### Mean nearest-neighbour distance of Ag (hcp) as a function of strain along [0001] under uniaxial stress

At which strain along [0001] under uniaxial stress does the mean nearest-neighbour distance of Ag (hcp) reach 2.8848 Å, within 0.0008 Å? Calculations with EAM in LAMMPS answer this. The runs are limited to -1, -0.5, 0, +0.5 and +1 %.

The first run, at 0 %, gives 2.8832 Å. This is too low. One run does not show which way to go. A second run at −1 % gives 2.8917 Å. The target lies between the results at −1 % and 0 %. The next run is at −0.5 %, between the two. It gives 2.8874 Å. The search ends without a match. Settings −0.5 % and 0 % are neighbours, and 2.8848 Å falls between their results. Neither lies within the tolerance. Closest is 0 %, which gives 2.8832 Å. Interpolating between the two results gives about −0.19 %.